To find which of 11 crystals of 5 elements has an effective hole mass of 1.10 mₑ within 0.03 mₑ, I calculated the effective hole mass for one candidate at a time with PBEsol in GPAW 26.7.0. From earlier calculations we already know the band gap of each candidate:

```
candidate       structure  band gap (eV)
BaSrMgTeO6          F-43m            2.4
CsRbSnIBr5           Imm2            0.8
CdHgSnSe2S2            C2            0.8
Rb3Ga4TlTe4Se4       C222            1.3
Li2HgSnSe3S            Cm            0.9
Be2SiGeAsP3            P1            0.6
BaSrTiSnO6           Pmmm            2.7
La8TeSe2SO8          C2/m            2.1
Al2Ga2CdHgTe8          C2            1.2
Al2GaInSe5S            Pm            0.7
LiY3TeSeS3            P-6            1.6
```

A rule of thumb from earlier work on crystals of 5 elements: where the band gap is larger, the effective hole mass is mostly larger. This guides the choice here.

For Li2HgSnSe3S, the first one tried, the effective hole mass is 0.37 mₑ. We are below the target, so I chose BaSrTiSnO6, which has a larger band gap (2.7 eV). The calculation gives 1.08 mₑ. So this crystal is the one, found after two runs.